Calculations with SevenNet-0 in SevenNet 0.13.0 are used to identify the shear strain between [001] and [110] that brings the mean nearest-neighbour distance of AgSn3 (Cu3Au type) to 3.263 Å, within 0.003 Å. The set of permitted settings comprises 0, +1.5, +3 and +4.5 % and nothing beyond these.

The first run, at 0 %, gives 3.296 Å.

At the limit of the range the value obtained was higher than required. The search therefore moves inward to +1.5 %, for which the calculation gives 3.278 Å.

The last two runs, joined by a straight line, indicate the target at roughly +2.8 %. The closest setting that can be used is +3 %, where the result is 3.261 Å.

This agrees with the target within the tolerance, so no further calculation is required.

The following table summarizes all runs in the order in which they were performed.

```
strain (%)  mean nearest-neighbour distance (Å)
0                                         3.296
1.5                                       3.278
3                                         3.261
```